**Adjusting biaxial strain in the (100) plane to obtain a given volume per atom for TiTaSiGe (Pmn2_1)**

For TiTaSiGe (Pmn2_1), we seek the biaxial strain in the (100) plane that brings the volume per atom to 16.137 Å³, allowing a deviation of 0.008 Å³. The values come from GPAW calculations with PBE. Calculations are available at -1.5, -1, -0.5 and 0 % and at no other settings.

The search opens with a run at 0 %, which gives 16.196 Å³. So far the result is too high. It is known that stretching a crystal usually gives it more volume, and this points the search toward -0.5 %. The value there is 16.154 Å³.

Still short of the target after a step in the correct direction, the search continues at -1 %, which gives 16.116 Å³. For the target of 16.137 Å³, the search ends without a match. The adjacent settings -1 % and -0.5 % fall on either side of it, neither within the tolerance. Closest is -0.5 %, at 16.154 Å³, and a straight line between the two results meets the target near -0.72 %.